Goal: a minimum direct gap of 8.51 eV for KCaCO3F (P-6m2), within 0.01 eV, by adjusting the biaxial strain in the (0001) plane. All runs use GLLB-SC in GPAW 26.7.0. For the structures, I used the result of a relaxation with PBEsol done before these runs. Runs are possible at -3.6, -2.4, -1.2 and 0 %, and at no settings outside this list.

The first run, at -2.4 %, gives 8.58 eV. Too high so far. I need a second point to see the direction, and the run at -1.2 % gives 8.64 eV. A linear estimate from the last two runs puts the target near -3.8 %, so I run at -3.6 %, the closest setting available. It gives 8.51 eV. That is within the tolerance, so the search stops here.